Mean nearest-neighbour distance of MgPbSeS (R3m) as a function of strain along [0001] under uniaxial stress

This section determines the strain along [0001] under uniaxial stress at which the mean nearest-neighbour distance of MgPbSeS (R3m) reaches 2.766 Å, within 0.001 Å, using PBEsol calculations in VASP 6.6.1. Runs can be carried out at -2.4, -1.2, 0, +1.2 and +2.4 %, and at no other setting.

The first run, at 0 %, gives 2.760 Å. It is known that stretching a crystal usually moves its atoms apart. As the result so far is too low, the search moves to +2.4 %, where the value is 2.766 Å. The run at +2.4 % gives 2.766 Å, which meets the target of 2.766 Å. The search required two runs.